Which of 12 crystals that contain aluminium has a band gap of 2.55 eV, within 0.20 eV? Band gap is calculated for one candidate at a time with HSE06@PBE in GPAW. The calculations use structures previously relaxed with LDA.

Each candidate is listed with its known mean atomic mass.

```
candidate,mean atomic mass (u)
TaAlO4 (I-4m2),45.3
AlGaIn6N8 (P3m1),56.1
AlInS3 (P6_3/mmc),47.6
Al2O3 (R-3),20.4
Lu2AlGaO6 (C2/m),54.3
Al2CdSe4 (spinel),68.9
YAlGa2N4 (Pm),38.9
LaAlO3 (R-3c),42.8
AlGa6InAs6P2 (Cm),67.0
Al2GaInO6 (R3),33.5
YAlGa2As4 (Pm),69.4
Al4Cd2Se7S (R3m),65.5
```

Among crystals that contain aluminium, a higher mean atomic mass has mostly gone with a smaller band gap in earlier results, and the search uses this.

First calculated: Al2GaInO6, with a band gap of 5.07 eV. The value is too high. Lu2AlGaO6, whose mean atomic mass is higher at 54.3 u, is calculated next and gives 5.76 eV. The result for Lu2AlGaO6 moved away from the target, contrary to the rule of thumb. Mean atomic mass is therefore not the only factor. Since the value is above the target, YAlGa2As4 is chosen for its higher mean atomic mass (69.4 u). Result: 1.19 eV. A straight line through the last two results puts the target at a mean atomic mass of about 64.9 u. Of the candidates left, Al4Cd2Se7S comes nearest, at 65.5 u, and it gives 2.53 eV. This crystal is the one that was looked for.